We search for the pressure that brings the minimum direct gap of SrSe (rock salt) to 4.37 eV, within 0.02 eV, using GLLB-SC calculations in GPAW. All structures had been relaxed with PBEsol before these calculations. Runs can be made at 0, 2, 4 and 6 GPa and at no other settings.

The run at 0 GPa comes first and gives 4.84 eV. With the value of the first run too high at the extreme setting, the search can proceed in one direction only. It continues with 4 GPa, giving 4.51 eV. By linear estimate from the last two runs, the target lies at about 5.7 GPa. The run at 6 GPa, the nearest setting available, gives 4.36 eV. This lies within the tolerance, and the search is complete.